### Crystals of space group C2/m screened for a target formation energy

A crystal with a formation energy of -0.6087 eV/atom (tolerance 0.0900 eV/atom) is sought among 11 crystals of space group C2/m. Each candidate is calculated in turn, using SevenNet-0 in SevenNet. Already available for all candidates is the mean atomic mass:

| candidate | mean atomic mass (u) |
|---|---|
| Ti5Cr2N7 | 32 |
| WMo2N3 | 70 |
| Mg5Sn2O7 | 34 |
| AlGaS3 | 39 |
| Al2Ga2SnO8 | 34 |
| YSc2Al2N5 | 30 |
| ReW7 | 184 |
| AlGaO3 | 29 |
| Fe3Ni2 | 57 |
| AlGaSe3 | 67 |
| Ta8Nb2C5 | 113 |

In earlier results for crystals of space group C2/m, the formation energy is mostly higher where the mean atomic mass is higher. This was taken as a guide for the search among crystals of space group C2/m.

First run, ReW7: formation energy -0.0316 eV/atom. This is too high, so a crystal with a lower mean atomic mass is taken next: Ta8Nb2C5, with 113 u. It gives -0.6110 eV/atom. This matches the target within the tolerance, and the search ends with this crystal.